To find the share of Sn replaced by Si that brings the density of states near the Fermi level of YMn6Ge2Sn4 (P6/mmm) to 0.65 states/eV per atom within 0.01 states/eV per atom, a series of r2SCAN calculations was run in VASP. The geometries used here are those obtained from an earlier relaxation with PBE. Calculations are, however, available only at 0, 25, 50, 75 and 100 %, so the answer must be drawn from these settings alone.

Starting at 100 %, one obtains 0.36 states/eV per atom. 50 % is taken next, because the first run, made at the outermost setting, returned a value that was too low and so left only one direction open. The value at 50 % is 0.46 states/eV per atom. The change was in the right sense but too small, and 0 %, beyond the last setting, is tried next. This yields 0.65 states/eV per atom. The result lies within the tolerance, so no further runs are needed.